Dependence of the mean nearest-neighbour distance of Sc3InN4 (C2/m) on biaxial strain in the (001) plane

A target mean nearest-neighbour distance of 2.2204 Å for Sc3InN4 (C2/m), within 0.0020 Å, is approached by varying the biaxial strain in the (001) plane, with each run computed using PBE in VASP 6.6.1. Calculations were restricted to -3, -2, -1 and 0 %.

An initial run at -3 % yields 2.2039 Å. The current value was too low. Given that stretching a crystal usually moves its atoms apart, a run at -2 % was carried out, and 2.2218 Å was found. The target of 2.2204 Å is thus met within the tolerance, and no further runs were required. Interpolation between the runs places a value of exactly 2.2204 Å at about -2.08 %.